**Strain along [110] under uniaxial stress as a handle on the volume per atom of C (diamond)**

Which strain along [110] under uniaxial stress gives C (diamond) a volume per atom of 5.453 Å³, within 0.006 Å³? Calculations with HSE12s in VASP 6.6.1 will tell us. Here the choice is fixed in advance: a run is possible at -2.4, -1.6, -0.8 and 0 % and at no other setting.

At 0 %, the first calculation comes out at 5.528 Å³.

Here is the reasoning. The value is too high, and stretching a crystal usually gives it more volume. Following that, we pick -1.6 % and get 5.450 Å³.

Here the result is inside the tolerance, and the search is done after two runs.

If we interpolate between the runs, we'd hit exactly 5.453 Å³ at roughly -1.538 %.